# Which of the crystals that contain thallium has the wanted mean nearest-neighbour distance

The aim is to find, among 10 crystals that contain thallium, one with a mean nearest-neighbour distance of 2.8002 Å, within 0.0200 Å. Candidates are calculated one by one with PBEsol in the unnamed plane-wave code. Known mean atomic mass of the candidates:

```
candidate,structure,mean atomic mass (u)
LuTlTe2,I4/mcm,158.6
Tl2SiI5Br,I4mm,127.9
Zr2TlC,P6_3/mmc,99.7
TlAs,CsCl type,139.7
Tl4MoPbCl12,R-3m,85.9
TlHgTe,Pnma,177.5
TlCd2AgSe4,I-42m,106.6
Cr2Tl,I4/mmm,102.8
GaTlTe2,I4/mcm,132.3
TlPd5Se,P4/mmm,116.5
```

Among crystals that contain thallium, a higher mean atomic mass has mostly gone with a larger mean nearest-neighbour distance in earlier results. The choice follows this trend.

1. LuTlTe2 comes first. Its mean nearest-neighbour distance is 3.0713 Å.
2. The last result is too high. A lower mean atomic mass points to Tl2SiI5Br (127.9 u), which gives 2.7907 Å.

That matches 2.8002 Å within the tolerance. The search stops after two runs.